I am looking for the strain along [100] under uniaxial stress at which the transverse strain of Ta2O5 (C2/m) comes to 0.047 % (within 0.010 %), using PBEsol in VASP. For this question I am limited to the settings -2.4, -1.2, +1.2 and +2.4 %, and I cannot place runs between them.

I started at +1.2 %, which gives -0.062 %. The value so far was too low. Since a crystal that is stretched in one direction usually shrinks across it, I moved to -2.4 %, on the side this points to, and obtained 0.074 %. On a linear estimate through the last two runs, the target lies at about -1.7 %. I used -1.2 %, the nearest available, and obtained 0.045 %. This result lies within the tolerance, and I ended the search at this point.